For VWTe3Se (P3m1), the maximum atomic spin moment should reach 0.66 μB, within 0.01 μB. The biaxial strain in the (0001) plane needed is found with LDA in GPAW. All structures had first been relaxed, using rev-vdW-DF2. Calculations are available only at -1.2, 0, +1.2 and +2.4 %.

The first run, at 0 %, gives 0.60 μB. The value is too low. With one run the direction is unknown, so a second is made at -1.2 %, giving 0.55 μB. By a straight line through the last two points the target lies at about +1.4 %. The run at +1.2 %, nearest to it, gives 0.66 μB. The result is within the tolerance, and no further run is needed.